For TaSiSnC (Pmm2), I look for the pressure that brings the lattice parameter a to 2.971 Å, with a tolerance of 0.006 Å. Each run is a PET-OMat-S calculation in UPET. The settings at which I am able to carry out runs are 0, 5, 10 and 20 GPa.

I start with a run at 0 GPa and obtain 3.004 Å.

My result is too high at this point. Since pressure usually shortens the lattice parameters, the next setting should be 10 GPa. It gives 2.934 Å.

A linear estimate based on the last two runs gives about 4.7 GPa. Since 5 GPa is the nearest setting available, I run it and find 2.967 Å.

That is close enough to the target of 2.971 Å, and I stop after three runs.

The following table gives all of these runs in the order in which I made them.

```
pressure (GPa)  a (Å)
0               3.004
10              2.934
5               2.967
```